This section reports on a search among 13 crystals that contain oxygen for one with a density of 3.359 g/cm³, with a tolerance of 0.200 g/cm³. Each candidate is calculated in turn with PBEsol in VASP.

For all candidates the mean atomic mass is available in advance. The values are as follows.

```
candidate               mean atomic mass (u)
Al4TeSeO4 (Cmmm)                          38
CrWO6 (Pmm2)                              41
Lu2Si2O7 (Fd-3m)                          47
Li2ZrTeO6 (R3)                            33
ZnGeO3 (R32)                              37
KSrGeO3F (P-6m2)                          38
ZrWMoO8 (Cm)                              45
Sr4HfTiNb2O12 (I4/mmm)                    48
Na2ZnSiO4 (C222_1)                        25
BiFeO3 (R3m)                              63
YAl2CNO (R-3m)                            31
La4BiSbO4 (P4/nmm)                        95
Sr5Se4O (I4/mmm)                          77
```

Within crystals that contain oxygen, earlier results suggest that the density is mostly higher where the mean atomic mass is higher. The candidates are chosen with this in mind.

The first candidate is Al4TeSeO4, whose density comes out as 4.865 g/cm³. The last result is too high, so a crystal with a lower mean atomic mass was taken next: Na2ZnSiO4, with a mean atomic mass of 25 u. It gave 3.303 g/cm³. The result matches the target of 3.359 g/cm³, so this is the crystal that was looked for.